# Finding the biaxial strain in the (100) plane that gives Hf2CN (P4/mmm) a chosen Fermi velocity

Here the biaxial strain in the (100) plane serves as the setting to be tuned. The goal is a Fermi velocity of 8.638 ×10⁵ m/s for Hf2CN (P4/mmm), within 0.020 ×10⁵ m/s, as calculated with WC in FLEUR MaX-R8.1. The crystal structures had been relaxed with PBE before these calculations. Each calculation must use one of the settings 0, +1, +2 and +3 %. Settings outside this list are not available.

The search begins at 0 %, which gives 8.861 ×10⁵ m/s. The first run was made at an extreme setting. Its result was too high. This left only the settings on one side as candidates. The next choice was +1 %, which gave 8.770 ×10⁵ m/s. A linear estimate puts the target at roughly +2.5 %. The nearest setting, +2 %, gives 8.639 ×10⁵ m/s. This value is within the tolerance. The search ends after three runs.

All runs are collected in the following table. They appear in the order in which they were carried out.

```
strain (%)  mean Fermi velocity (×10⁵ m/s)
0                                    8.861
1                                    8.770
2                                    8.639
```